**Finding the biaxial strain in the (001) plane that gives CoNiRu2Si8 (C2/m) a set mean nearest-neighbour distance**

The mean nearest-neighbour distance of CoNiRu2Si8 (C2/m) depends on the biaxial strain in the (001) plane. We look for the setting that gives 2.3211 Å, within 0.0010 Å. Each run uses MACE-MPA-0 in MACE 0.3.16. We restrict the search to the settings we can compute, which are -1, 0, +1 and +2 %.

At 0 % the calculation gives 2.3289 Å.

Physics points the way here: stretching a crystal usually moves its atoms apart. With the value too high, we pick -1 %. The result is 2.3217 Å.

This lies within the tolerance of the target, so the search ends.